**Share of In replaced by Cd as a route to a target lattice parameter c in ScAlIn2N4 (P-42m)**

At which share of In replaced by Cd does the lattice parameter c of ScAlIn2N4 (P-42m) reach 4.7943 Å, within 0.0030 Å? Calculations with PBE in the unnamed code answer this. A run can be set up at 0, 6.25, 12.5 and 25 %, but not at any other setting.

At 25 %, the first value is 4.8333 Å. The first run used a setting at one end of the range, and its result was too high. Only settings on one side of it remain. The next run uses 12.5 % and gives 4.8131 Å. A linear estimate from the last two runs points to about 0.9 %. The closest setting on offer is 0 %. It gives 4.7733 Å. By a linear estimate from the last two runs, the target lies at about 6.6 %. The next run uses the nearest setting, 6.25 %, and gives 4.7932 Å. This is within the tolerance. The search is complete.